Which of the crystals that contain yttrium has the longitudinal speed of sound we want

Out of 9 crystals that contain yttrium, we look for one with a longitudinal speed of sound of 5.083 km/s, within 0.070 km/s, and compute the longitudinal speed of sound one candidate at a time with MACE-MPA-0 in MACE 0.3.16. We know the mean nearest-neighbour distance of every candidate from earlier calculations. The table shows them.

\begin{tabular}{lrr}
\hline
candidate & structure & mean nearest-neighbour distance (Å) \\
\hline
YAl2Cu3O6 & C2/m & 1.906 \\
YAl2Ga4InN8 & Cm & 1.955 \\
LaYNb2O8 & C2 & 1.989 \\
GdYH2O4 & Pm & 1.637 \\
CsCaYTe3 & Cmcm & 3.160 \\
YSc2Al2As5 & R3m & 2.700 \\
YSc4AlN6 & Cm & 2.176 \\
YMn6Ge4Sn2 & P-6m2 & 2.662 \\
LaYRu4P4 & C2/m & 2.512 \\
\hline
\end{tabular}

For crystals that contain yttrium, earlier results tell us something useful: when the mean nearest-neighbour distance is larger, the longitudinal speed of sound is mostly lower. So we let the mean nearest-neighbour distance steer the search. Our first calculation, for YAl2Cu3O6, gives a longitudinal speed of sound of 6.628 km/s. That lands too high. We choose YSc4AlN6, which has a larger mean nearest-neighbour distance of 2.176 Å, and get 8.644 km/s. That goes against the rule of thumb: YSc4AlN6 takes us away from the target. Clearly mean nearest-neighbour distance isn't the whole story, so we continue. Since we're above the target, we try YSc2Al2As5, with its larger mean nearest-neighbour distance of 2.700 Å. It gives 5.116 km/s. This crystal meets 5.083 km/s, and we need to look no further.